We want to find, among 10 crystals of space group P4/mmm, one with a density of states near the Fermi level of 0.8 states/eV per atom, give or take 0.1 states/eV per atom. I calculate the density of states near the Fermi level with PBE in SIESTA for one candidate after the other. These values were computed on structures that had already been relaxed with PBEsol. For every candidate the mean atomic mass is already available, as shown in the following table.

| candidate | mean atomic mass (u) |
|---|---|
| CoPt | 127.01 |
| Sr2HfNbO6 | 54.26 |
| Al2Ni3 | 46.01 |
| TiTaCu2 | 88.98 |
| BaTi2Sb2S | 84.77 |
| Sr2TiNbO6 | 41.20 |
| La6MgSi | 110.73 |
| Al4CuIr | 60.62 |
| V2CoAu | 89.45 |
| Sr2ZrNbO6 | 45.54 |

What helps here is that, for crystals of space group P4/mmm, earlier results show a higher mean atomic mass mostly going with a higher density of states near the Fermi level. I picked candidates on that basis.

Starting with CoPt, the result was 1.1 states/eV per atom. The result lies above the target. The next candidate was La6MgSi, with a lower mean atomic mass of 110.73 u, and it gave 1.3 states/eV per atom. Here the rule of thumb failed: La6MgSi moved the result away from the target. Other things besides the mean atomic mass play a part, and the search went on. Since the result is above the target, I moved to a lower mean atomic mass and took BaTi2Sb2S (84.77 u), which gave 0.8 states/eV per atom. That matches the target of 0.8 states/eV per atom within the tolerance, so this is the crystal I was looking for. It took three runs to find it.